At which strain along [0001] under uniaxial stress does the mean nearest-neighbour distance of InP (wurtzite) come to 2.5822 Å within 0.0006 Å? This was determined from a series of PBE calculations performed with the unnamed plane-wave code. Runs are available at 0, +1.5, +3 and +4.5 % and at no other settings.

Starting at 0 %, we obtain 2.5781 Å. The value obtained so far is too low. Since stretching a crystal usually moves its atoms apart, the next run was made at +3 %, which gives 2.5860 Å. From the last two runs, a linear estimate puts the target at approximately +1.6 %. At +1.5 %, the closest available setting, the value is 2.5820 Å. As this falls within the tolerance, the search stops, having taken three runs in total.